Using PBE in the unnamed plane-wave code, we calculate the defect formation energy of 8 hydrogen interstitials in crystals that contain cobalt one by one until a value of -0.51 eV, within 0.04 eV, is found. The table below lists the maximum shift of a host atom of the candidates, as obtained in earlier calculations.

| candidate | crystal structure | defect | max. shift of a host atom (Å) |
|---|---|---|---|
| Ta4Co2N | Fd-3m | H interstitial, cell of 29 atoms | 0.085 |
| Al2CoNi | P4/mmm | H interstitial, cell of 33 atoms | 0.108 |
| ScTaCo2 | P4/mmm | H interstitial, cell of 33 atoms | 0.077 |
| TiNbCo4 | F-43m | H interstitial, cell of 25 atoms | 0.109 |
| TiCoNiSi6 | P3m1 | H interstitial, cell of 37 atoms | 0.092 |
| Co2NiSi6 | I4/mmm | H interstitial, cell of 37 atoms | 0.111 |
| LiCoO2 | R-3m | H interstitial, +2% biaxial strain in the (0001) plane, cell of 29 atoms | 0.405 |
| NaCo5O3F5 | Cm | H interstitial, cell of 29 atoms | 0.265 |

Earlier results for hydrogen interstitials in crystals that contain cobalt show a tendency for the defect formation energy to be higher when the maximum shift of a host atom is larger. This is used to guide the selection.

The first candidate is the H interstitial in Co2NiSi6, with a defect formation energy of 0.96 eV.

Since the result is too high, the next candidate should have a smaller maximum shift of a host atom. We choose the H interstitial in ScTaCo2, with 0.077 Å, and obtain -0.49 eV.

The search thus ends with this crystal, which meets the target within the tolerance.